This section looks at the formation energy of HfWN2 (P-6). We look for the share of Hf replaced by Zr where it equals −1.2760 eV/atom, within 0.0020 eV/atom. All runs use PBEsol in VASP 6.6.1. Only the following settings are possible for the runs: 0, 33.3, 66.7 and 100 %.

At 100 %, the first run gives −1.2390 eV/atom. The search started at one end of the range, and the result was too high. That leaves only the settings on one side. I chose 66.7 % for the next run. The result was −1.2434 eV/atom.

The result moved toward the target but fell short. We take a further step, to 0 %, and get −1.2765 eV/atom. This is within the tolerance of the target, so the search ends.